For TiAl (P4/mmm), we search for the pressure that brings the mean nearest-neighbour distance to 2.783 Å, accepting any result within 0.003 Å. All runs use PBEsol in GPAW. Runs are available at 0, 2, 4, 6 and 8 GPa and at no other settings.

At 4 GPa, the starting point, the calculation yields 2.771 Å.

The value obtained so far is too low. Since pressure usually brings the atoms closer together, the next run uses 2 GPa, which gives 2.784 Å.

The result is close enough to the target of 2.783 Å, and no further runs are needed.

By interpolation, the setting for exactly 2.783 Å lies at about 2.15 GPa.